The aim was to find the biaxial strain in the (0001) plane at which the volume per atom of Ga3InTeSe3 (P3m1) reached 26.13 Å³, within 0.05 Å³. This was done with PBE+D3(BJ) calculations in VASP 6.6.1. Only the settings -2.4, -1.6, -0.8 and 0 % were available for the runs.

The first run, at 0 %, gave 27.09 Å³. The value so far was too high. Since stretching a crystal usually gives it more volume, the next run used −0.8 %, which gave 26.80 Å³. Drawing a straight line through the last two results placed the target near −2.65 %. The closest setting available was −2.4 %, and it gave 26.16 Å³. That value was close enough to 26.13 Å³, and no further runs were made. In total the search took three runs.